### Worked example: which of the crystals that contain chromium has the wanted density

Problem: which of 14 crystals that contain chromium has a density of 5.66 g/cm³, within 0.40 g/cm³? We calculate the density one candidate at a time, with MACE-MPA-0 in MACE. Each candidate's mean atomic mass is given below. These values are known before the search begins.

| candidate | structure | mean atomic mass (u) |
|---|---|---|
| VCr2 | cubic Laves | 51.6 |
| CrMo2N3 | R32 | 47.7 |
| CrWSi4 | C2/m | 58.0 |
| VCrCN | Cm | 32.2 |
| Cr7W6 | R-3m | 112.8 |
| Cr8CN3 | C222 | 39.2 |
| CrW2CN2 | Imm2 | 76.6 |
| CrMoN2 | P4/mmm | 44.0 |
| TiCr2WC2 | P4mm | 60.0 |
| Cr2InAgO8 | I-4 | 37.9 |
| CrMo2 | P-3m1 | 81.3 |
| CaCr2O4 | spinel | 29.7 |
| Li2CrO3 | C2/c | 19.0 |
| CrMo3N4 | P-3m1 | 49.5 |

Among crystals that contain chromium, a higher mean atomic mass mostly goes with a higher density. This is known from earlier results. It helps us choose the next candidate.

We start with TiCr2WC2. The calculation gives 9.19 g/cm³. We are above the target. We therefore move to a lower mean atomic mass. The candidate VCrCN has 32.2 u and gives 6.23 g/cm³. From the last two points, a straight line predicts a mean atomic mass of roughly 26.8 u. The nearest remaining crystal is CaCr2O4, with 29.7 u. It yields 4.04 g/cm³. Consider the range that the search rule and the earlier results allow. The wanted mean atomic mass lies between 29.7 u and 32.2 u. We check the untried candidates against this range. None of them falls inside it. The best result remains 6.23 g/cm³, obtained for VCrCN.